**Finding the biaxial strain in the (001) plane at which ZrTi3O8 (P1) reached a chosen strain normal to the plane**

In this example we wanted to know at which biaxial strain in the (001) plane the strain normal to the plane of ZrTi3O8 (P1) reached 0.532 %, within 0.100 %. We answered this with SevenNet-l3i5 calculations in SevenNet. We could only run calculations at -1, -0.5, +0.5 and +1 %, so we limited the search to these settings.

We began with a run at +0.5 %, which gave −0.478 %. We were too low at this stage. Since a crystal that is stretched in a plane usually gets thinner across it, we moved to −1 %, on the side that should correct this. That run gave 1.163 %. A linear estimate from the last two runs put the target near −0.42 %. We used −0.5 %, the closest setting we could take, and obtained 0.590 %. This was within the tolerance, so the search stopped here.

The table below lists all the runs described above, in the order in which they were made.

```
strain (%),normal strain (%)
0.5,-0.478
-1,1.163
-0.5,0.590
```